Among 10 crystals that contain barium, one with a heat capacity at 300 K of 25.11 J/(K·mol of atoms) within 0.20 J/(K·mol of atoms) is sought. Candidates are calculated one after another using PET-OMAD-S in UPET. The following table gives the known mean atomic mass of every candidate.

| candidate | structure | mean atomic mass (u) |
|---|---|---|
| Ba2SrAl3Si3H3 | R3 | 44 |
| BaCu2Se2 | I4/mmm | 84 |
| BaMoO4 | I4_1/a | 50 |
| BaAl4 | Fmmm | 49 |
| BaCd2P2 | P-3m1 | 85 |
| BaAgTeF | P4/nmm | 98 |
| BaPb | Cmcm | 172 |
| BaSe | rock salt | 108 |
| BaGe2 | CdI2 type | 94 |
| Ba2ZnWO6 | Fm-3m | 62 |

Earlier results for crystals that contain barium show that those with a higher mean atomic mass mostly have a higher heat capacity at 300 K. This trend guides the choice of candidates.

The search begins with BaGe2, whose heat capacity at 300 K comes out as 24.78 J/(K·mol of atoms). This is too low, so a crystal with a higher mean atomic mass is taken next: BaAgTeF, whose mean atomic mass is 98 u. It gives 25.24 J/(K·mol of atoms). This crystal is therefore the one sought, and the search ends.